The aim is to find the biaxial strain in the (001) plane at which the minimum direct gap of TaNbO5 (Pm) equals 3.38 eV, within a tolerance of 0.02 eV. The calculations use HSE06 in Quantum ESPRESSO. These calculations start from structures that had already been relaxed with r2SCAN. The set of settings at which calculations were possible is limited to 0, +0.8, +1.6 and +2.4 %.

The first calculation, at 0 %, gives 3.75 eV.

A value that is too high at an extreme setting leaves only one direction open. Accordingly, +1.6 % was examined next, and it gave 3.39 eV.

The result is therefore within the tolerance, and the search concludes.